The question was which of 12 crystals of space group C2 has a minimum direct gap of 3.486 eV, to within 0.200 eV. I calculated the minimum direct gap for one candidate at a time with HSE06 in VASP. The crystal structures themselves come from an earlier relaxation with PBE.

We already have the mean atomic mass for all of them, as listed here.

| candidate | mean atomic mass (u) |
|---|---|
| BiSbSe3 | 113.5 |
| Si3SnS8 | 38.3 |
| HfSi2O6 | 36.7 |
| Al2AsP | 40.0 |
| Si2CO6 | 18.2 |
| ZrSi2O6 | 27.0 |
| HfSi3O8 | 32.6 |
| TiSi3O8 | 21.7 |
| ScAlSi2O7 | 21.8 |
| Al2Cu2SbPCl2 | 50.6 |
| TiSi2O6 | 22.2 |
| SiGe7Sn2C10 | 44.7 |

Earlier results for crystals of space group C2 show that those with a higher mean atomic mass mostly have a smaller minimum direct gap, and I used that to guide the choice.

The search began with Al2AsP, giving 2.185 eV.

Too low, so I moved to a crystal with a lower mean atomic mass, namely ZrSi2O6 (27.0 u), which gave 7.049 eV.

Fitting a straight line to the last two results gives a mean atomic mass of 36.5 u or so for the target. Among the rest, HfSi2O6 is closest at 36.7 u, and its value came to 6.962 eV.

Since the result is above the target, I picked Si3SnS8, whose mean atomic mass is higher, at 38.3 u. It came out at 3.361 eV.

This crystal fits the target, so no further candidates needed checking.